Calculations with PBE in Quantum ESPRESSO were used to determine the pressure at which BaCaZr2O6 (P4/mmm) attains a band gap of 3.31 eV, within 0.01 eV. Only the settings 0, 3, 6 and 12 GPa are accessible in the present set of runs.

Starting from 3 GPa, we obtain 3.28 eV. To establish a direction after this too-low value, we calculated at 12 GPa, obtaining 3.37 eV.

Linear estimation from the last two results places the target near 6.0 GPa, so we ran 6 GPa, which yields 3.31 eV. With 3.31 eV at 6 GPa, the search ends after three runs.